The task is to find, among 9 crystals of two elements, one with a volume per atom of 17.96 Å³, within 0.30 Å³. Candidates are calculated one after another with PBE+D3 in ABINIT. The mean atomic mass of each candidate is already known and is listed below.

\begin{tabular}{lrr}
\hline
candidate & structure & mean atomic mass (u) \\
\hline
TaRu & P4/mmm & 141 \\
CrB2 & P6/mmm & 25 \\
LaN & P4/nmm & 76 \\
PtSn & NiAs type & 157 \\
TiSi2 & Cmcm & 35 \\
PbO & P4/nmm & 112 \\
AlRu & CsCl type & 64 \\
PtMo & WC type & 146 \\
PdPt & R-3m & 151 \\
\hline
\end{tabular}

Earlier results for crystals of two elements show that those with a higher mean atomic mass mostly have a larger volume per atom, and we use this to guide the choice.

1. The search begins with AlRu, for which the volume per atom is 13.14 Å³.
2. This is too low, so we move to a crystal with a higher mean atomic mass: PbO, with 112 u. It gives 20.97 Å³.
3. The result is too high. Going to a lower mean atomic mass leads us to LaN (mean atomic mass 76 u), with a result of 17.85 Å³.

With this result inside the tolerance, the search stops here, after three runs.